The task is to find the biaxial strain in the (0001) plane at which AlGaIn6N8 (P3m1) has a mean nearest-neighbour distance of 2.008 Å, allowing a deviation of 0.002 Å. To do so, we perform calculations with LDA in VASP. It should be kept in mind that runs are possible at -1.5, 0, +1.5 and +3 % and at no other settings.

We begin at +3 % and obtain 2.012 Å.
Our result is too high, and we use what is known to decide the next step. As stretching a crystal usually moves its atoms apart, the appropriate setting is +1.5 %. With it we obtain 2.001 Å.
The results for +1.5 % and +3 % bracket the target of 2.008 Å, and there is no setting between them. Neither result lies within the tolerance. The best we can report is +3 %, which gives 2.012 Å, together with a linear estimate of about +2.5 % for the setting that would meet the target.